**Finding the strain along [001] under uniaxial stress that gives MgScNO (P4/mmm) a desired uniaxial stress**

For MgScNO (P4/mmm), the strain along [001] under uniaxial stress is sought at which its uniaxial stress comes to −3.8 GPa, within 0.7 GPa, by means of PET-MAD-S 1.6 calculations performed with UPET. Calculations are available only at -2.4, -1.2, +1.2 and +2.4 %, so the answer can be given only in terms of these settings.

The search begins at +1.2 %, where the calculation yields 3.3 GPa.

The value obtained so far is too high, and since more stretching needs more tensile stress, the next run was placed at −1.2 %, which gave −3.9 GPa. This falls within the tolerance around the target of −3.8 GPa, so the search closes after two runs.